# Screening crystals that contain germanium for a target minimum direct gap

Among 11 crystals that contain germanium, the workflow seeks one with a minimum direct gap within 0.2 eV of 5.1 eV, calculating the minimum direct gap with PBEsol in GPAW for one candidate at a time. Crystal structures come from a prior relaxation with r2SCAN. The following table gives the mean atomic mass of every candidate, known in advance.

| candidate | structure | mean atomic mass (u) |
|---|---|---|
| Ge2PbTe3 | Immm | 122.5 |
| TiGeO4 | I-4m2 | 30.7 |
| GeSnO4 | Cmmm | 42.6 |
| SiGe5N8 | R-3m | 35.9 |
| Ge7C5 | R3 | 47.4 |
| Mg2GeSn2O8 | C2/m | 37.4 |
| SiGeO4 | P2_1 | 27.5 |
| TiSi2GeO8 | Pm | 25.4 |
| GePb2O6 | C222 | 64.8 |
| Si3GeO8 | P3 | 23.7 |
| ScTaSiGeO8 | I-4m2 | 37.9 |

Within crystals that contain germanium, candidates with a higher mean atomic mass have mostly shown a smaller minimum direct gap in earlier results, which directs the selection.

First, SiGeO4 is calculated. Its minimum direct gap is 4.7 eV. Next, with a lower mean atomic mass: Si3GeO8 (23.7 u), giving 5.1 eV. With this crystal the target 5.1 eV is met, and the search ends after two runs.